For BaSrZr2O6 (Imm2), the pressure is adjusted until the calculated band gap lies within 0.01 eV of 4.27 eV. All runs use r2SCAN+rVV10 in VASP 6.6.1. Calculations are available only at the following settings: 0, 4, 8 and 16 GPa.

The first run, at 0 GPa, gives 4.03 eV. An extreme setting was used first and gave a value below the target. The search is thus confined to the settings on the opposite side, of which 4 GPa is taken next. It yields 4.10 eV. A straight line through the two most recent runs puts the target at roughly 13.7 GPa. The next run uses 16 GPa, the closest possible setting, and yields 4.27 eV. At 16 GPa, with 4.27 eV, the target of 4.27 eV is met after three runs.